This search varies the share of In replaced by Ga for AlIn3P4 (Amm2). The target is a volume per atom of 22.72 Å³, give or take 0.20 Å³. The calculations use PBEsol in Quantum ESPRESSO. The settings available for runs are 0, 33.3, 66.7 and 100 %, and no others.

The search begins with a run at 66.7 %, which gives 21.42 Å³.

The value is below the target. The direction is not yet known, so a second run follows at 33.3 %. It gives 22.71 Å³.

The tolerance is met, so the search ends. It took two runs in total.